Objective: find the strain along [1-100] under uniaxial stress at which the transverse strain of ScInN2 (P3m1) reaches −0.4 %, within 0.1 %. Method: rev-vdW-DF2 calculations in CP2K 2026.2. Only the settings -2, -1, +1 and +2 % can be run.

At −1 %, the first result is 0.4 %. The current value is too high. Since a crystal that is stretched in one direction usually shrinks across it, the next run uses +2 %. It gives −0.7 %.

From a straight line through the two latest results, the target falls at roughly +1.2 %. The closest available setting is +1 %. It yields −0.4 %. This is within tolerance of the target, and the search ends.